At which biaxial strain in the (001) plane does the minimum direct gap of Ge2SeS (Pm) reach 1.34 eV, within 0.01 eV? Calculations with r2SCAN+rVV10 in the unnamed plane-wave code answer this. At settings other than 0, +1, +2 and +3 %, no runs can be done.

Starting at 0 % yields 1.16 eV. With the first run at a limit of the range and its value too low, the remaining choices all lie on one side. The run at +1 % yields 1.34 eV. The target of 1.34 eV is met within the tolerance, and the search is complete after two runs.